### Matching a wanted formation energy within crystals that contain cobalt

We search 9 crystals that contain cobalt for a formation energy of −0.45 eV/atom, within 0.03 eV/atom, calculating one candidate at a time with LDA in Quantum ESPRESSO 7.5. The table lists the mean nearest-neighbour distance of every candidate, taken from earlier calculations.

```
candidate          mean nearest-neighbour distance (Å)
FeCo2Si (Heusler)                                 2.38
CoIrRu (P3m1)                                     2.53
Co2RuSi (Heusler)                                 2.44
Ti3Co3Si2Ge (P-6)                                 2.37
Al2CoRu (P2_1)                                    2.38
FeCoPb2O6 (Fm-3m)                                 2.03
Al2Co (Cmmm)                                      2.45
CoSi (P2_13)                                      2.28
CoPtRu2Si8 (P2/m)                                 2.34
```

For crystals that contain cobalt, previous calculations show a trend: the mean nearest-neighbour distance and the formation energy mostly rise together. A larger mean nearest-neighbour distance therefore suggests a higher formation energy. The first candidate is Al2Co, with a formation energy of −0.36 eV/atom. Too high. The next candidate should have a smaller mean nearest-neighbour distance, so we take Co2RuSi (2.44 Å). Its result is −0.03 eV/atom. Contrary to the expectation from its mean nearest-neighbour distance, Co2RuSi is further from the target. We continue with this in mind. Since the value exceeds the target, CoPtRu2Si8 follows, with a smaller mean nearest-neighbour distance of 2.34 Å. It yields −0.45 eV/atom. This crystal is therefore the one sought, and the search ends after three runs.